## Finding the share of Te replaced by S that gives CdCu2SnTe4 (I-42m) the right lattice parameter a

To settle which share of Te replaced by S yields a lattice parameter a of 8.7747 Å for CdCu2SnTe4 (I-42m), within 0.0500 Å, a series of PBEsol calculations was run in VASP 6.6.1. Runs are available at 0, 12.5, 50, 75 and 100 % and at no other settings.

The first run, at 100 %, gives 7.8335 Å.

Since the opening run was already at an extreme setting and fell short, the search could only move in one direction from there. It turned next to 50 %, which yields 8.2834 Å.

The last step went the right way but not far enough, so the next run goes further, to 0 %. It gives 8.7688 Å.

That is within the tolerance, so the search ends there, after three runs.